The question is at which share of Cl replaced by F the density of NaCl (rock salt) reaches 2.383 g/cm³, within 0.030 g/cm³. I answered it with PBE calculations in VASP 6.6.1. We can run the calculations at 0, 25, 50, 75 and 100 % and at no other setting.

Starting at 50 %, the result is 2.226 g/cm³. Too low, and one result says nothing about the direction. The next run, at 100 %, gives 2.693 g/cm³. A linear estimate from the last two points puts the target near 67 %. The closest setting that can be run is 75 %, and it gives 2.380 g/cm³. The value is acceptably close to 2.383 g/cm³, so no further runs are needed.